This section looks among 13 crystals of space group R-3m for one whose volume per atom lies within 0.80 Å³ of 24.47 Å³. Each candidate was calculated in turn with PBEsol in VASP 6.6.1. The search draws on the known mean atomic mass of each candidate, given in this table.

| candidate | mean atomic mass (u) |
|---|---|
| NbMo2B6 | 38.9 |
| Li2Co3BiO8 | 37.7 |
| Zr3GeO8 | 39.5 |
| Na2HCl | 20.6 |
| Cs4MgAs2Cl12 | 59.5 |
| GaHO2 | 25.7 |
| GaCuTe2 | 97.1 |
| TiTaNb2N4 | 58.8 |
| Ce2BiSb | 152.7 |
| CdPb3S4 | 107.8 |
| Ti4CN3 | 30.7 |
| NbGaO2 | 48.7 |
| La2AlPt3 | 148.3 |

For crystals of space group R-3m, earlier results indicate that the volume per atom is mostly larger where the mean atomic mass is higher. I chose the candidates accordingly.

I began with GaCuTe2, which gave 21.86 Å³. As the result was below the target, the next candidate needed a higher mean atomic mass. CdPb3S4, with 107.8 u, gave 24.10 Å³. That places the crystal within the tolerance, and the search among the candidates ended there.